Target: a density of 11.03 g/cm³ for WMo2C3 (P-6m2), within 0.01 g/cm³. The setting varied is strain along [1-100] under uniaxial stress, and each run is carried out with PET-MAD-S 1.6 in UPET. Only the settings -2, -1, 0, +1 and +2 % are available for runs in this workflow.

The search begins with a run at 0 %. The result is 10.90 g/cm³.

Because stretching a crystal usually lowers its density and the current value is too low, the workflow selects −2 % as the next setting. It returns 11.02 g/cm³.

At −2 % the result, 11.02 g/cm³, lies within tolerance of the target of 11.03 g/cm³, and the search ends after two runs.